In this exercise we ask at which thickness of a film with (001) faces the electron affinity of MgTa2O6 (P4_2/mnm) reaches 5.72 eV, within 0.05 eV. We answer the question with PBEsol calculations in Quantum ESPRESSO 7.5. The set of possible settings is fixed: runs can be made at 4.6, 9.2, 13.8 and 18.4 Å, but not at any other value.

At 18.4 Å, where we start, the calculation gives 4.73 eV. Run one took an extreme setting and fell short. Settings on one side are all that is left. Trying 13.8 Å gives 4.74 eV. Since the last step helped but fell short, we take a further step to 9.2 Å. The result is 4.92 eV. The result improved but did not reach the target, so we continue to 4.6 Å, where the calculation gives 5.71 eV. This lies within the tolerance of the target, so the search ends here.